**The electron affinity of InP (wurtzite) as a function of thickness of a film with (10-10) faces**

At what thickness of a film with (10-10) faces does InP (wurtzite) attain an electron affinity of 4.28 eV, to within 0.03 eV? Calculations with LDA in VASP are used to answer this. Calculations are available only at the following settings: 3.6, 7.1, 10.7 and 14.3 Å.

Starting at 3.6 Å, one obtains 3.72 eV.

The first run used the extreme setting, and the value it gave is too low. Only settings on one side of the range remain, so 10.7 Å is tried next. It gives 4.27 eV.

The target of 4.28 eV is thereby met within the tolerance, and the search stops here.